# Finding the biaxial strain in the (001) plane that gives SnO2 (rutile) a target elastic constant C12

The goal is the biaxial strain in the (001) plane that brings the elastic constant C12 of SnO2 (rutile) to 174.20 GPa, within 4.00 GPa. We calculate with PBEsol in Quantum ESPRESSO 7.5. Runs exist only at the following settings: -3, -2, -1 and 0 %.

At -3 %, the first calculation yields 217.69 GPa.

A value that is too high at the outermost setting leaves only one direction open. The search therefore tries -2 % next and obtains 199.73 GPa.

A linear estimate from the last two runs puts the target near -0.6 %. We run at -1 %, the closest setting available, and obtain 181.51 GPa.

The value moves toward the target without reaching it. We continue to 0 % and obtain 162.98 GPa.

Between -1 % and 0 % the result passes the target of 174.20 GPa, but both values stay outside the tolerance and no further setting is available. The best result is 181.51 GPa, at -1 %. A straight line through the two results reaches the target at about -0.6 %.